The task is to find the biaxial strain in the (0001) plane at which MoTeSe (P-3m1) has a mean nearest-neighbour distance of 2.6110 Å, within 0.0005 Å. The calculations use rev-vdW-DF2 in Quantum ESPRESSO. Results can be obtained at 0, +0.5, +1 and +1.5 % only.

The search starts at 0 %. The result is 2.6072 Å. So far the value is too low. It is known that stretching a crystal usually moves its atoms apart. This points to +1 % as the next setting. The result is 2.6144 Å.

A straight line through the last two runs reaches the target near +0.53 %. The nearest available setting is +0.5 %, which gives 2.6107 Å. The result is close enough to the target. No further runs are needed.